This search seeks the thickness of a film with (010) faces for which Ca2PbO4 (Pbam) has a mean nearest-neighbour distance of 2.1927 Å, with a tolerance of 0.0020 Å. Each run is a PBE calculation performed in the unnamed plane-wave code. Calculations are available only at the following settings: 5, 9.9, 14.9 and 19.8 Å.

The first run, at 14.9 Å, gives 2.2315 Å. As the result exceeds the target and its dependence on the setting is not yet known, a second point is taken at 9.9 Å, which gives 2.2235 Å. The direction of the last step was correct, but its size was insufficient. At 5 Å, further along, the result is 2.1937 Å. This agrees with the target of 2.1927 Å within the tolerance, and the search ends after three runs.